Task: find the biaxial strain in the (001) plane at which the mean nearest-neighbour distance of NiRu3 (Pmmm) reaches 2.5873 Å, within 0.0030 Å. Each trial is a MACE-MPA-0 calculation in MACE. For this exercise, the available settings are limited to -1, 0, +1 and +2 %.

We start at 0 % and obtain 2.6084 Å. This is too high, and a single run does not show which way to go, so a second run is made at +1 %. It gives 2.5955 Å. Taking a straight line through the last two points, the target falls at about +1.6 %. Running at the nearest setting, +2 %, gives 2.5816 Å. Since 2.5873 Å lies between the results for the adjacent settings +1 % and +2 %, and neither is within the tolerance, no available setting fits. The best we can report is +2 %, giving 2.5816 Å. Linear interpolation between the two suggests about +1.6 %.